# Search over pressure for a prescribed band gap of Ga2AsP (R3m)

This section describes a search for the pressure at which the calculated band gap of Ga2AsP (R3m) equals 1.037 eV within 0.007 eV. All runs used PBEsol+SOC as implemented in GPAW 26.7.0. The crystal structures had previously been relaxed with r2SCAN. Runs are available at 0, 0.5, 1, 1.5 and 2 GPa and at no other settings.

We began at 1 GPa, which yields 0.969 eV. The value is too low. A further run at 0.5 GPa was needed to determine the direction of the trend, and gives 0.933 eV. The last two values, joined by a straight line, point to about 1.94 GPa. Since 2 GPa is the closest available setting, it was used next and gives 1.032 eV. With the target of 1.037 eV now matched within the tolerance, the search ends after three runs.

For completeness, the calculations are collected in the following table in chronological order.

```
pressure (GPa)  band gap (eV)
1                       0.969
0.5                     0.933
2                       1.032
```